We sought, among 13 crystals of four elements, a crystal with a minimum direct gap of 1.2 eV to within 0.2 eV. Candidates were calculated one after another with HSE06@PBE using GPAW 26.7.0. The structures entering these calculations had been optimized with PBE.

The candidates and their previously known mean atomic mass are as follows.

| candidate | structure | mean atomic mass (u) |
|---|---|---|
| BaCaZr2O6 | I-42m | 46 |
| K2MgSnO4 | F-43m | 36 |
| NbAlCd2S6 | R3 | 54 |
| Sr6BiSbN2 | Fm-3m | 88 |
| Cs2Cd2Br3Cl3 | P-6m2 | 84 |
| ZnCdPb6Se8 | P2/m | 128 |
| Ba2CaHf3O9 | Amm2 | 66 |
| Ca4BiAsO | I4mm | 66 |
| Sr3CaPtO6 | R-3c | 54 |
| MgZnRh4O8 | F-43m | 45 |
| KNa7B4O10 | P1 | 18 |
| KLuTeSe | Pmm2 | 105 |
| RbKAu6S4 | Cm | 120 |

The choice of candidates was guided by earlier results for crystals of four elements, in which a higher mean atomic mass mostly goes with a smaller minimum direct gap. The first candidate, Ca4BiAsO, gives a minimum direct gap of 2.1 eV. The value lies above the target. The next candidate, Sr6BiSbN2, has a higher mean atomic mass of 88 u and gives 1.2 eV. The result lies within the tolerance, and this crystal is therefore the one sought.